Of 12 crystals that contain aluminium, one is sought whose minimum direct gap is 3.24 eV, within 0.10 eV. Runs use TPSS in VASP, one candidate after another. Earlier calculations give the formation energy of each candidate, as listed below.

| candidate | formation energy (eV/atom) |
|---|---|
| Al2Ga3N5 (I-4m2) | -0.895 |
| YAlO3 (P6_3/mmc) | -3.342 |
| ZnAl4CdO8 (F-43m) | -2.604 |
| Sc2AlGaN4 (R3m) | -1.311 |
| AlAsO4 (I-4) | -2.007 |
| AlGaIn2O6 (P-6m2) | -2.067 |
| AlN (wurtzite) | -1.492 |
| AlSb (zinc blende) | -0.129 |
| ScAlO3 (R3m) | -3.088 |
| InAlN2 (Pmc2_1) | -0.662 |
| InAlN2 (R3m) | -0.565 |
| AlGaIn2N4 (Pm) | -0.349 |

Earlier results suggest a rule for crystals that contain aluminium. Those with a higher formation energy mostly show a smaller minimum direct gap, and the next candidate is picked accordingly.

InAlN2 (Pmc2_1) is calculated first and gives 1.22 eV.

Below the target, so the search moves to a lower formation energy. AlGaIn2O6, with -2.067 eV/atom, gives 2.15 eV.

That is too low, so next comes a crystal with a lower formation energy: ScAlO3, at -3.088 eV/atom. It gives 3.20 eV.

The crystal matches the target of 3.24 eV, so no further crystals need checking.